This section looks for a crystal among 8 films with (101) faces whose ionisation energy is 5.466 eV, give or take 0.100 eV. Candidates are calculated one by one with LAK in VASP. The crystal structures had been relaxed beforehand with PBEsol. For reference, the following table lists the band gap of each candidate, taken from earlier calculations.

| candidate | crystal structure | film | band gap (eV) |
|---|---|---|---|
| NaMgAs(101) | P4/nmm | 11.2 Å | 0.872 |
| Ge3S2O4(101) | – | 7 Å, S at the surface | 1.638 |
| PtS(101) | P4_2/mmc | 12.1 Å | 0.838 |
| GaTlTe2(101) | I4/mcm | 5.3 Å | 1.086 |
| GeO2(101) | – | 7 Å, O at the surface | 3.079 |
| TiO2(101) | I4_1/amd | 14.0 Å | 2.920 |
| Ge3Se2O4(101) | – | 7 Å, Se at the surface | 1.147 |
| Ti2SeO3(101) | – | 10 Å, Se at the surface | 1.265 |

The choice is guided by earlier results for films with (101) faces: those whose band gap is larger mostly have an ionisation energy that is higher.

1. First up is Ti2SeO3(101), which gives 6.738 eV.
2. That is too high, so we turn to a crystal with a smaller band gap: PtS(101), whose band gap is 0.838 eV. It gives 5.537 eV.

So this crystal is the one sought, found in two runs.